This search looks for the pressure at which the lattice parameter a of SrAs2O6 (P-31m) comes to 4.817 Å, within 0.003 Å, using LDA in VASP 6.6.1. We can run calculations only at 0, 2, 4 and 8 GPa.

The search begins at 0 GPa, with a result of 4.867 Å. Because pressure usually shortens the lattice parameters, a result that is too high points to 4 GPa as the next setting. That run gives 4.839 Å. From a linear estimate on the last two points, the target lies at about 7.1 GPa. The run at the nearest setting, 8 GPa, gives 4.815 Å. With the result inside the tolerance around the target of 4.817 Å, the search finishes after three runs.